The strain along [0001] under uniaxial stress at which the mean nearest-neighbour distance of Ti (P6/mmm) reaches 2.7034 Å, within 0.0009 Å, is sought by calculations with r2SCAN in GPAW. No settings other than -1.5, -0.75, 0, +0.75 and +1.5 % can be used for runs.

At 0 %, a value of 2.6993 Å is obtained in the first run. The value obtained so far is too low. Since stretching a crystal usually moves its atoms apart, +1.5 % was run next, and 2.7087 Å was obtained. The last two runs, joined by a straight line, point to about +0.65 %. The nearest setting that can be used is +0.75 %, where 2.7040 Å is found. The tolerance is met, and the search is concluded after three runs.